## Biaxial strain in the (110) plane as a control on the band gap of GeC (zinc blende)

Which biaxial strain in the (110) plane gives GeC (zinc blende) a band gap of 2.085 eV, within 0.030 eV, is the question here, and calculations with G0W0@PBEsol in VASP 6.6.1 settle it. All calculations start from structures that PBEsol had already relaxed. Runs are available at -2.25, -1.5, -0.75 and 0 % and at no other settings.

The search starts at 0 %, where the result is 2.306 eV. With the first run at the edge of the range and its value too high, every remaining candidate lies on one side. The search turns to -1.5 % and obtains 2.149 eV.

The linear estimate from the last two runs points to about -2.11 %. We run the nearest available setting, -2.25 %, and obtain 2.016 eV. Neither -2.25 % nor -1.5 % brings the result within the tolerance, although the target of 2.085 eV lies between their values. The search therefore reports -1.5 % as the closest, with 2.149 eV, and estimates from a straight line between the two that the target lies at about -1.86 %.